# Screening crystals that contain indium by mean nearest-neighbour distance

We set out to find which of 12 crystals that contain indium has a mean nearest-neighbour distance of 2.591 Å, within 0.040 Å, calculating the mean nearest-neighbour distance with r2SCAN+rVV10 in the unnamed code for one candidate at a time.

We started from the known mean atomic mass of all candidates, given in the table below.

```
candidate  structure  mean atomic mass (u)
InB2N3         P-6m2                    30
GaIn6As7          R3                    92
InPO4       I4_1/amd                    35
GaIn6P7           R3                    70
InAg5          P-62m                   109
InPd5          P-62m                   108
InCuSe2        I-42d                    84
GaIn6Sb7          R3                   115
In4SeS         P-3m1                    95
InCu5          P-62m                    72
ScIn3C3     P6_3/mmc                    61
La2ScInO6       C2/m                    53
```

Earlier results for crystals that contain indium show that those with a higher mean atomic mass mostly also have a larger mean nearest-neighbour distance, and this was used to guide the choice of candidates.

The first candidate was La2ScInO6, whose mean nearest-neighbour distance came out as 2.141 Å.

That was lower than wanted, so the search continued with InCuSe2, which has a higher mean atomic mass at 84 u. Its result was 2.458 Å.

Drawing a straight line through the two most recent results points to a mean atomic mass of roughly 97 u. Among the candidates left, In4SeS lies closest, at 95 u, and its calculation returned 2.838 Å.

Following a straight line through the previous two results, we looked for a mean atomic mass near 88 u. The best match left was GaIn6As7, with 92 u, and it gave 2.566 Å.

This is the crystal that was sought, so the search ended here after four runs.